For Mo4Se7S (Pm), the strain along [100] under uniaxial stress is varied until the band gap is within 0.005 eV of 0.766 eV. All runs use r2SCAN+rVV10 in VASP. All structures had been relaxed beforehand using PBE+D3(BJ). Calculations are available only at -2.4, -1.2, 0, +1.2 and +2.4 %.

The search starts at 0 %, which gives 0.800 eV. The result is too high. A second point at -2.4 % is needed to establish the direction. It gives 0.853 eV. Fitting a straight line to the last two results puts the target near +1.5 %. The run at +1.2 %, the closest available setting, gives 0.776 eV. The value moved toward the target but did not reach it, so +2.4 % is tried next. It gives 0.753 eV. No setting reaches the target. +1.2 % and +2.4 % are neighbouring settings whose results bracket 0.766 eV, but neither lies within the tolerance. The closest is +1.2 %, with 0.776 eV. Linear interpolation between the two results reaches 0.766 eV at about +1.7 %.